Screening crystals of space group Pm-3m for a wanted elastic constant C44

Search over 8 crystals of space group Pm-3m for an elastic constant C44 of 44.92 GPa within 2.00 GPa. Method: SevenNet-l3i5 in SevenNet, one candidate per run. From earlier calculations, the candidates have the following volumes per atom.

| candidate | volume per atom (Å³) |
|---|---|
| Nb4CN3 | 11.111 |
| S | 17.015 |
| Al3NiN | 11.867 |
| Te | 32.672 |
| Co4N | 10.347 |
| MgZn3Se4 | 19.817 |
| La3GaO | 25.711 |
| Ti3CoSi8 | 16.441 |

Guide: for crystals of space group Pm-3m, earlier results show a lower elastic constant C44 mostly where the volume per atom is larger.

For La3GaO, tried first, the elastic constant C44 comes out at 16.42 GPa. The result is too low. S, with the smaller volume per atom of 17.015 Å³, follows and gives 10.80 GPa. The result for S moved away from the target, against the rule of thumb, so volume per atom is not all that counts. The search continues. Since the result is too low, we choose a crystal with a smaller volume per atom. This is Co4N, at 10.347 Å³. Its result is 45.20 GPa. The result meets 44.92 GPa within the tolerance, and this crystal is the one looked for.